For CaCl2 (rutile) I look for the pressure at which the effective hole mass comes to 1.82 mₑ, within 0.02 mₑ, using r2SCAN calculations in VASP 6.6.1. I can only run the calculation at 0, 1.5, 3 and 6 GPa, so I will restrict the search to these settings.

I begin at 0 GPa, which gives 2.14 mₑ. My first run used a setting at one end of the range, and the value came out too high. That leaves settings on one side only, so I try 1.5 GPa next, which gives 2.01 mₑ. If the value changed linearly, the target would be reached at about 3.7 GPa. The closest available setting is 3 GPa. It gives 1.94 mₑ. A linear estimate based on the last two runs points to about 5.6 GPa. At 6 GPa, the nearest available setting, the result is 1.82 mₑ. That is within the tolerance, so I stop here.